**Crystals that contain aluminium: identification of a crystal with a specified Young's modulus**

Target: Young's modulus of 72 GPa, within 9 GPa, among 10 crystals that contain aluminium. Method MACE-MPA-0, program MACE 0.3.16, one candidate per run. The formation energy of each candidate, taken from earlier calculations, is listed below.

```json
[
  {"candidate": "AlGa2P3", "structure": "I-4m2", "formation energy (eV/atom)": -0.4976},
  {"candidate": "La2Al4Ni3Ag3", "structure": "Amm2", "formation energy (eV/atom)": -0.3959},
  {"candidate": "Al3InO6", "structure": "R3", "formation energy (eV/atom)": -2.7527},
  {"candidate": "Cr2AlGe", "structure": "P6_3/mmc", "formation energy (eV/atom)": 0.1680},
  {"candidate": "ZnAl6In3", "structure": "P1", "formation energy (eV/atom)": 0.1037},
  {"candidate": "AlInAg2O4", "structure": "P-31m", "formation energy (eV/atom)": -1.6080},
  {"candidate": "Mg2Sc2AlGaO8", "structure": "Pm", "formation energy (eV/atom)": -3.0397},
  {"candidate": "NbAlC2", "structure": "R-3m", "formation energy (eV/atom)": -0.0175},
  {"candidate": "LuZnAlPd", "structure": "F-43m", "formation energy (eV/atom)": -0.6339},
  {"candidate": "Al4Ge", "structure": "R-3m", "formation energy (eV/atom)": 0.2967}
]
```

Earlier results for crystals that contain aluminium show that those with a higher formation energy mostly have a lower Young's modulus. This trend, which holds for crystals that contain aluminium, was used to guide the choice.

NbAlC2 is calculated first: 247 GPa.

This is too high, so a crystal with a higher formation energy is taken next: Cr2AlGe, with 0.1680 eV/atom. It gives 77 GPa.

With this result the search ends, since this crystal is the one being looked for.